The question is which of 10 crystals of space group I-42m reaches a band gap of 3.0 eV, with a tolerance of 0.1 eV. PBE calculations in CP2K test one candidate at a time.

From earlier calculations, the volume per atom of every candidate is already known.

| candidate | volume per atom (Å³) |
|---|---|
| Al4SbAs2P | 24.4 |
| BaSrTa2N2O4 | 13.7 |
| Li2TiCu2S4 | 18.5 |
| SrHf2PbO6 | 14.0 |
| Ga4SbAs2P | 24.6 |
| Hf3TiO8 | 10.9 |
| ZrTi3O8 | 10.6 |
| KScZr2O6 | 13.2 |
| In4SbAsP2 | 29.8 |
| ZnCu2GeS4 | 19.3 |

For crystals of space group I-42m, earlier results show that the band gap is mostly smaller when the volume per atom is larger, so the next candidate is chosen with that in mind. Li2TiCu2S4 comes first. Its band gap is 1.4 eV. That is too low, so a crystal with a smaller volume per atom comes next: Hf3TiO8, with 10.9 Å³. It gives 3.3 eV. A straight line through the last two results puts the target at a volume per atom of about 12.1 Å³. Of those left, KScZr2O6 comes nearest (13.2 Å³), and it gives 3.0 eV. Its result matches the target of 3.0 eV within the tolerance, and the search stops after three runs.